Which of 14 crystals that contain molybdenum has a formation energy of 0.573 eV/atom, within 0.050 eV/atom? The formation energy is calculated with SevenNet-l3i5 in SevenNet 0.13.0, one candidate at a time. Earlier calculations provide the mean nearest-neighbour distance of every candidate, listed below.

| candidate | mean nearest-neighbour distance (Å) |
|---|---|
| AgMo (WC type) | 2.783 |
| RuMo2 (fluorite) | 2.619 |
| TiMoN2 (Pmm2) | 2.160 |
| TaWMo2P4 (P-6m2) | 2.359 |
| Fe2Mo (P6_3/mmc) | 2.446 |
| HfWMo2N4 (P2/m) | 2.197 |
| AlNiWMo (F-43m) | 2.653 |
| W5Mo (Cmmm) | 2.752 |
| TaMoN (P3m1) | 2.136 |
| Ti2WMoSi4 (Pmm2) | 2.569 |
| Mo4SeS7 (R3m) | 2.429 |
| NiMo2B2 (Immm) | 2.091 |
| TaWMo2As2P2 (Pm) | 2.475 |
| NbWMo2 (P2/m) | 2.734 |

For crystals that contain molybdenum, earlier results link a larger mean nearest-neighbour distance mostly to a higher formation energy. The search uses this to choose candidates. For NbWMo2, the first candidate, the formation energy is -0.098 eV/atom. Since the value is too low, the search moves to a larger mean nearest-neighbour distance: AgMo (2.783 Å), giving 0.562 eV/atom. The value falls inside the tolerance, so the search stops with this crystal.